The target is a volume per atom of 29.63 Å³ for InTe (rock salt), to within 0.06 Å³. The setting varied is pressure, and each run uses r2SCAN in GPAW. Calculations are available only at the following settings: 0, 0.5, 1 and 2 GPa.

The search begins at 0 GPa, with a result of 29.97 Å³. So far the result is too high, and pressure lowers the volume per atom. The search therefore moves to 1 GPa, which gives 29.36 Å³.

Drawing a straight line through the two latest results puts the target near 0.56 GPa. At 0.5 GPa, the nearest setting, the result is 29.66 Å³. With that, the result lies within the tolerance, and the search stops after three runs.